Reaching a target density in GaInSeS (P3m1) by varying the share of Ga replaced by Al

The question: at which share of Ga replaced by Al does the density of GaInSeS (P3m1) reach 4.65 g/cm³, within 0.03 g/cm³? Calculations with PET-OMat-S+D3(BJ) in UPET 0.3.1 answer it. Runs are available only at 0, 33.3, 66.7, 83.3 and 100 %.

At 100 %, the first run yields 4.20 g/cm³. The first run used an extreme setting. Its value is too low. Only settings on one side remain. The next run uses 83.3 %. It gives 4.30 g/cm³. The last two runs define a straight line. That line hits the target at roughly 25 %. The run at 33.3 %, the nearest setting, gives 4.63 g/cm³. The result is close enough to 4.65 g/cm³. The search is complete after three runs.